Question: which biaxial strain in the (001) plane brings the effective electron mass of TaVO5 (P2_1/m) to 2.9 mₑ, within 0.1 mₑ? We use PBE calculations in CP2K to find out. The available settings are -1.2, 0, +1.2 and +2.4 %. No other values can be used.

The first run is at 0 %. It gives 2.4 mₑ.

The value is too low. We do not yet know the direction. A second run at +2.4 % gives 2.9 mₑ.

The run at +2.4 % gives 2.9 mₑ. This is within the tolerance, so the search ends after two runs.